We want the biaxial strain in the (001) plane at which the density of KLaMg2O4 (P4/mmm) comes to 3.91 g/cm³, give or take 0.02 g/cm³, and we are finding it with PET-OMat-S in UPET. Runs are only possible at -3, -1.5, 0, +1.5 and +3 %.

We started at −1.5 % and got 4.13 g/cm³. Our current value is too high, and stretching a crystal usually lowers its density. That tells us which side to search, so the next setting was +1.5 %, giving 3.92 g/cm³. That is within the tolerance, so the search ends here after two runs.